### Finding the thickness of a film with (110) faces that gives MgO (rock salt) a chosen minimum direct gap

Which thickness of a film with (110) faces gives MgO (rock salt) a minimum direct gap of 2.58 eV? The tolerance is 0.01 eV. Runs with r2SCAN in VASP 6.6.1 settle this. The permitted settings are 6, 10.4, 14.9 and 19.3 Å. Runs at other settings are not possible.

Run one is at 19.3 Å. It gives 2.75 eV. The opening run used the extreme setting at one end. Its value lay above the target. The remaining candidates all lie on one side of it. Of these, 14.9 Å comes next. It yields 2.73 eV. The direction was right, the step too short. A run at 6 Å goes further. The result is 2.58 eV. This value counts as a match for the target of 2.58 eV. The search ends here.